## Determination of the biaxial strain in the (001) plane at which SrCaTi2O6 (Amm2) attains a target volume per atom

The biaxial strain in the (001) plane at which the volume per atom of SrCaTi2O6 (Amm2) reaches 11.23 Å³, within 0.02 Å³, was sought by calculations at the PBEsol level with the unnamed code. For this search, computations are limited to the settings -3, -2, -1 and 0 %.

A first calculation was made at 0 %, yielding 11.66 Å³. So far the result is too high. It is known that stretching a crystal usually gives it more volume. Accordingly, -2 % is chosen as the next setting, and 11.37 Å³ is obtained. A straight line through the last two runs reaches the target at about -3.0 %. The nearest available setting, -3 %, was used next and gave 11.24 Å³. This lies within the tolerance, and the search is ended.